A crystal with a volume per atom of 29.0 Å³ (tolerance 0.8 Å³) is sought among 11 crystals that contain germanium. Each candidate is calculated in turn, using r2SCAN-L in VASP.

Known mean atomic masses of the candidates:

```
candidate,structure,mean atomic mass (u)
In2Ge2O7,C2/m,44.26
GeTe2,P4_12_12,109.28
Pt4SiGe,P4/mmm,146.84
CrCo2Ge,Heusler,60.62
CdAg2GeTe4,I-42m,113.90
ZnGeO3,R-3,37.20
MgGeAsP,I2_12_12_1,50.71
Mo2SiGe3,Amm2,72.98
GeSe2,C222_1,76.86
Si7Ge,C2/m,33.65
CdCu2GeTe4,I-42m,102.82
```

Among crystals that contain germanium, earlier results indicate that a higher mean atomic mass mostly goes with a larger volume per atom. The choice of candidates was guided by this.

1. The first candidate is ZnGeO3. Its volume per atom comes out as 10.0 Å³.
2. Too low. Next is CdAg2GeTe4, whose mean atomic mass is higher (113.90 u). Result: 32.6 Å³.
3. Linear estimate: mean atomic mass about 101.68 u. The closest remaining candidate is CdCu2GeTe4, at 102.82 u. Result: 29.0 Å³.

With this result the search ends, since this crystal is the one being looked for.